This page follows a search among 14 crystals that contain potassium for a formation energy of -2.560 eV/atom, within 0.080 eV/atom. Each candidate gets its own SevenNet-0 calculation in SevenNet 0.13.0. Previous calculations supply the volume per atom for all candidates. We list them here.

| candidate | structure | volume per atom (Å³) |
|---|---|---|
| KSrLaTeO6 | F-43m | 15.496 |
| KAgF3 | I4/mcm | 16.894 |
| KSmO2 | P6_3/mmc | 20.326 |
| KBi2 | cubic Laves | 36.951 |
| KScNb2O6 | I-42m | 12.438 |
| KLaCd2O4 | P4/mmm | 16.838 |
| K5LiF6 | P-3m1 | 17.747 |
| K2ReI6 | Fm-3m | 41.442 |
| KLaZrSnO6 | I4/mmm | 14.192 |
| KGaO2 | P6_3/mmc | 14.558 |
| KIO4 | I4_1/a | 18.680 |
| RbK2BiI6 | Fm-3m | 54.738 |
| CsK3P2O6F2 | Pmn2_1 | 18.741 |
| ThK2F6 | P-62m | 16.537 |

We choose candidates using a trend from earlier results for crystals that contain potassium: where the volume per atom is larger, the formation energy is mostly higher.

We begin with KAgF3 and obtain a formation energy of -1.832 eV/atom.

Since the value is too high, we try KScNb2O6, which has a smaller volume per atom (12.438 Å³). It gives -2.535 eV/atom.

The search therefore ends with this crystal as the one we are looking for.